We search 11 indium-doped crystals for a change in volume per atom of 3.6 %, within 0.1 %. One candidate is calculated at a time, with PBEsol in the unnamed code.

Below is the distance to the site's neighbours for each candidate. These values come from earlier calculations.

| candidate | crystal structure | defect | mean distance to neighbours (Å) |
|---|---|---|---|
| Si7Ge | R3 | In-doped, cell of 32 atoms | 2.60 |
| La2AgAuSb4 | P-4m2 | In-doped, cell of 32 atoms | 3.19 |
| MgSe | rock salt | In-doped, cell of 54 atoms | 2.79 |
| Cd2AsP3 | C2 | In-doped, cell of 24 atoms | 2.68 |
| Sr2Ti3O8 | C2/m | In-doped, cell of 26 atoms | 2.17 |
| MgCoGeO4 | Imma | In-doped, cell of 28 atoms | 2.14 |
| SiGe6C | P3m1 | In-doped, cell of 32 atoms | 2.53 |
| La2Ti2O7 | Cmc2_1 | In-doped, cell of 44 atoms | 2.11 |
| AlAg2BS4 | I-4 | In-doped, cell of 40 atoms | 2.43 |
| Al2Ru | Fddd | In-doped, cell of 48 atoms | 2.71 |
| Ag5HgSn2 | Pm | In-doped, cell of 32 atoms | 2.98 |

The choice follows a trend seen in earlier results for indium-doped crystals. When the distance to the site's neighbours is larger, the change in volume per atom is mostly smaller.

The search begins with In-doped MgSe, which gives 1.0 %. The result is below the target. Next is In-doped MgCoGeO4, whose distance to the site's neighbours is smaller, at 2.14 Å. It gives 3.5 %. The search is complete. This is the crystal it was looking for.